Target: an electron affinity of 4.38 eV, within 0.02 eV. Candidates: 8 films with (010) faces. Method: MS2 in GPAW, one candidate per run. All geometries had been optimized with PBEsol before this work. Earlier calculations give the band gap of each candidate:

```
candidate        crystal structure    film  band gap (eV)
GaIn3As2P2(010)                 Cm   8.3 Å          1.355
GaAlAs2(010)                    Cm   8.0 Å          1.268
Ge3SnTe4(010)                   Cm   6.3 Å          0.328
CsRbSiI5Br(010)               Imm2   4.0 Å          1.490
RbBSe3(010)                 P2_1/c  12.3 Å          2.188
Ga3InP4(010)                    Cm   9.8 Å          1.187
AlGaAsP(010)                Pmc2_1  13.6 Å          1.316
ZnGeN2(010)                 Pna2_1   9.6 Å          1.767
```

This trend holds for films with (010) faces in earlier results: a larger band gap mostly means a smaller electron affinity. It guides the next choice. The search begins with GaAlAs2(010), which gives 4.15 eV. Below the target, the search moves to a smaller band gap and takes Ga3InP4(010) (1.187 eV). This gives 4.33 eV. Since this is too low, a crystal with a smaller band gap is taken next: Ge3SnTe4(010), with a band gap of 0.328 eV, which gives 4.37 eV. This crystal matches the target of 4.38 eV. No further candidates are needed.